### BaSr2Ti3O9 (Cmmm): choosing the biaxial strain in the (001) plane to obtain a given volume per atom

For BaSr2Ti3O9 (Cmmm), the aim is a volume per atom of 12.57 Å³, within 0.02 Å³, and the quantity to be varied is the biaxial strain in the (001) plane. The calculations were carried out at the rigid-ion Morse level in LAMMPS 22 Jul 2025. Calculations are, however, available only at -1, 0, +1 and +2 %, so the answer must be drawn from these settings alone.

The calculation at 0 % returns 12.32 Å³. +2 % is the setting taken next. The reasoning is straightforward: the value is at present too low, and stretching a crystal usually gives it more volume. At +2 % the calculation gives 12.57 Å³. The result lies within the tolerance, so no further runs are needed.